Searching among films with (010) faces for a target ionisation energy

Which of these 10 films with (010) faces has an ionisation energy of 5.78 eV, within 0.08 eV? To answer that, the candidates were calculated one at a time with r2SCAN in GPAW 26.7.0.

Previous calculations provide the band gap of all candidates, as follows:

```
candidate      crystal structure              film  band gap (eV)
Ge2SiN4(010)              P2_1/m             4.5 Å          0.831
Pb5Se2S3(010)               Immm             6.1 Å          1.832
Si3Ge(010)                Pmc2_1  13.4 Å, H-capped          0.886
Al3As2P(010)                Imm2             6.0 Å          0.771
KSeCN(010)                  Pbcm            16.7 Å          4.187
Si5Sn(010)                  Imm2  11.9 Å, H-capped          0.816
ZrHfO4(010)                   Pc            15.7 Å          4.237
KCSN(010)                   Pbcm            16.4 Å          4.600
ZnHg2Te3(010)               Imm2            20.6 Å          0.735
NaNO2(010)                  Imm2            13.6 Å          2.270
```

Among films with (010) faces, a larger band gap has mostly gone with a higher ionisation energy in earlier results. I used that to guide the choice. The search begins with KCSN(010). Its ionisation energy is 6.19 eV. This is more than the target, which points toward a smaller band gap. KSeCN(010), with 4.187 eV, gives 5.83 eV. That is close enough to 5.78 eV, so the search stops with this crystal.